This search identifies, among 13 crystals of space group R3, a crystal whose band gap equals 3.43 eV within 0.08 eV, calculating one candidate at a time (WC, GPAW). Each candidate's volume per atom, taken from earlier calculations, is listed in the table.

| candidate | volume per atom (Å³) |
|---|---|
| Li2NbBiO6 | 11.08 |
| Na2TaNbO6 | 11.92 |
| ScAl2InO6 | 10.04 |
| ScGa3O6 | 10.35 |
| Si7Sn | 19.27 |
| ScAlGa2O6 | 10.03 |
| Ca2ZrHfS6 | 23.07 |
| HfZn2GeO6 | 10.54 |
| HfZn2SnO6 | 11.43 |
| YGa2InO6 | 11.63 |
| Li2NbVO6 | 10.06 |
| ScIn3O6 | 12.43 |
| ScAlGaInO6 | 10.51 |

Earlier results show that crystals of space group R3 with a larger volume per atom mostly have a smaller band gap. The selection follows this trend.

The calculation begins with Li2NbBiO6 and yields 1.62 eV. This is too low, so a crystal with a smaller volume per atom follows: ScAlGa2O6 (10.03 Å³), giving 3.56 eV. Linear estimation suggests a volume per atom of about 10.10 Å³. Among those left, Li2NbVO6 (10.06 Å³) is closest, with a result of 2.58 eV. Since the value lies below the target, we turn to ScAl2InO6, whose volume per atom is smaller at 10.04 Å³. It gives 3.48 eV. With this result, the crystal matching 3.43 eV is found.